This section records a search among 10 crystals of four elements for one with an effective electron mass of 0.45 mₑ, within 0.02 mₑ. Each candidate was calculated in turn with TASK in GPAW. The structures used here were relaxed beforehand with r2SCAN.

The following table shows, for every candidate, the minimum direct gap known from earlier calculations.

| candidate | structure | minimum direct gap (eV) |
|---|---|---|
| SrCaHf2O6 | Imm2 | 5.6 |
| Cs2NaYF6 | Fm-3m | 10.2 |
| Mg2SiGeN4 | I-4 | 5.0 |
| LiScAg2Cl6 | Fm-3m | 3.8 |
| ZnCdSeS | P3m1 | 2.3 |
| NaGa2CuTe4 | I-42m | 0.6 |
| Ba2TiPbO6 | Fm-3m | 2.3 |
| AgCNO | R3m | 3.5 |
| Ga2CdSnAs4 | I-42m | 0.7 |
| Na2Mg2SbP | P4mm | 2.4 |

I relied on a trend seen in earlier results for crystals of four elements: where the minimum direct gap is larger, the effective electron mass is mostly larger as well.

1. My first calculation was for Cs2NaYF6. The result is 3.69 mₑ.
2. The result lies above the target, so the next candidate was ZnCdSeS, with a smaller minimum direct gap of 2.3 eV. Its result is 0.20 mₑ.
3. A straight line through the last two results puts the target at a minimum direct gap of about 2.9 eV. Of the remaining candidates, Na2Mg2SbP comes closest (2.4 eV), and it gives 0.46 mₑ.

So this is the crystal that the search was meant to find, reached after three runs.